Finding the pressure at which BaSrZrHfO6 (P2/m) reaches a target mean nearest-neighbour distance

For BaSrZrHfO6 (P2/m), we searched for the pressure yielding a mean nearest-neighbour distance of 2.2110 Å within 0.0020 Å, with each run calculated at the PBE level in the unnamed plane-wave code. Runs can be carried out only at 0, 2, 4, 6 and 8 GPa, with no intermediate settings.

A first calculation at 8 GPa gives a value of 2.1930 Å. It is known that pressure usually brings the atoms closer together. As the value reached so far is too low, the search moves to the side this points to, where 6 GPa gives 2.2019 Å.

From a straight line through the last two points, the target should lie at roughly 4.0 GPa. The run at 4 GPa, the nearest setting available, yields 2.2113 Å. This value is within the tolerance, so the search ends after three runs.